On the biaxial strain in the (10-10) plane required for a target density in Ti3Nb2N5 (R-3m)

For Ti3Nb2N5 (R-3m), the biaxial strain in the (10-10) plane is sought at which the density comes to 6.779 g/cm³, with a tolerance of 0.010 g/cm³. Each run uses PET-MAD-S 1.6 as implemented in UPET. The available runs are restricted to the settings -3.6, -2.4, -1.2 and 0 %.

Starting at 0 %, the calculation returns 6.613 g/cm³. It is known that stretching a crystal usually lowers its density. With the present value too low, the appropriate next setting is −1.2 %, and it gives 6.693 g/cm³.

A linear estimate from the last two runs places the target near −2.5 %. The closest setting available, −2.4 %, yields 6.774 g/cm³. This lies within the tolerance, and the search is complete after three runs.